The goal is the uniaxial strain along z at which Cu2ZnSnS4 (I-4) has a volume per atom of 18.54 Å³, to within 0.03 Å³. Each run uses LDA in the unnamed code. The choice of setting is limited to -3, -2.25, -1.5, -0.75 and 0 %.

A first calculation at −0.75 % gives 18.67 Å³. The value so far is too high. Since stretching a crystal usually gives it more volume, the next setting is −2.25 %. It gives 18.39 Å³. By a linear estimate, the target lies at about −1.45 %. The closest available setting is −1.5 %, and it gives 18.53 Å³. That is within the tolerance, so no further run is needed. Total: three runs.

The table lists all runs in the order they were made.

```
strain (%)  volume per atom (Å³)
−0.75                      18.67
−2.25                      18.39
−1.5                       18.53
```